## ZnCd3Te3S (Amm2): solving for the share of Te replaced by Se that yields a given lattice parameter c

Goal of this workflow: a lattice parameter c of 12.147 Å (within 0.030 Å) for ZnCd3Te3S (Amm2), reached by adjusting the share of Te replaced by Se. Each run is an HSE06 calculation in VASP. You can choose from 0, 33.3, 66.7 and 100 %. Other settings cannot be run.

Running at 33.3 % first, we obtain 12.370 Å.

This is too high. To find out which way the value moves, we make a second run at 66.7 % and get 12.162 Å.

Since the value is within the tolerance, the workflow stops at this point.